Calculations with GFN1-xTB in tblite were made to find at which biaxial strain in the (0001) plane the band gap of WSeS (P-6m2) would come to 1.370 eV, with a tolerance of 0.020 eV. No settings other than -1, 0, +1 and +2 % could be used for the runs.

The value obtained in the first run, at 0 %, was 1.256 eV. The value was too low. Since one run alone did not indicate the direction, a second one followed at −1 %, giving 1.383 eV. With this value inside the tolerance, the search was complete after two runs. An interpolation between the runs placed a value of exactly 1.370 eV at about −0.90 %.